# Which of the crystals that contain phosphorus has the minimum direct gap I need

Which of these 14 crystals that contain phosphorus has a minimum direct gap of 0.47 eV, within 0.07 eV? I calculated the minimum direct gap with RPBE in Quantum ESPRESSO 7.5, one candidate at a time. The crystal structures were relaxed with PBEsol before these calculations.

For each candidate the mean atomic mass is already known and given here.

| candidate | structure | mean atomic mass (u) |
|---|---|---|
| Mg3SbP | P3m1 | 45.13 |
| Al2AsP | R3m | 39.96 |
| AlGa2P3 | Cm | 43.23 |
| Rb4PBr | P-6m2 | 75.46 |
| AlGa2AsP2 | Imm2 | 50.55 |
| In2PBr | Pmn2_1 | 85.13 |
| AlInAsP | Cc | 61.92 |
| Ga2AsP | R3m | 61.34 |
| AlIn4P5 | R3m | 64.11 |
| In2AsP | R3m | 83.88 |
| AlGa2P3 | I-4m2 | 43.23 |
| Mg2P2O7 | C2/m | 20.23 |
| Al2SbP | R3m | 51.67 |
| Al2BP3 | I-4m2 | 26.28 |

In earlier results for crystals that contain phosphorus, the minimum direct gap is mostly smaller when the mean atomic mass is higher. This trend guides the choice.

For AlInAsP, the first one I calculated, the minimum direct gap is 1.38 eV. To bring the value down I chose In2AsP, with a higher mean atomic mass (83.88 u). It gives 0.19 eV. By a straight line through the two latest results, the target lies near a mean atomic mass of 78.71 u. So next is Rb4PBr, at 75.46 u: 0.47 eV. That matches the target of 0.47 eV within the tolerance, so this crystal is the one, found after three runs.